The question is which biaxial strain in the (0001) plane gives Ga2SiTe (P3m1) a volume per atom of 25.40 Å³, allowing a deviation of 0.07 Å³. I answer it with GPAW, at the PBE+D3(BJ) level. The available settings are limited to -1, 0, +1 and +2 %. No other settings can be run.

A first calculation at 0 % yields 25.83 Å³.
With the value too high at this point, I use the fact that stretching a crystal usually gives it more volume. Accordingly I run −1 % next, which gives 25.40 Å³.
This meets the target of 25.40 Å³ within the tolerance, so no further run is needed.